Here we search for the biaxial strain in the (11-20) plane that gives Si2Ge3Sn3 (P3m1) a mean nearest-neighbour distance of 2.540 Å, within 0.001 Å, using PBEsol in VASP. Only the settings -1, -0.5, 0, +0.5 and +1 % are available for runs.

A first run at -1 % gives 2.517 Å. So far the result is too low. We know that stretching a crystal usually moves its atoms apart, so we move to 0 % and get 2.530 Å. Draw a straight line through the last two results: it hits the target near +0.77 %. The nearest setting we can use is +1 %, and it gives 2.540 Å. This meets the target within the tolerance, and the search ends.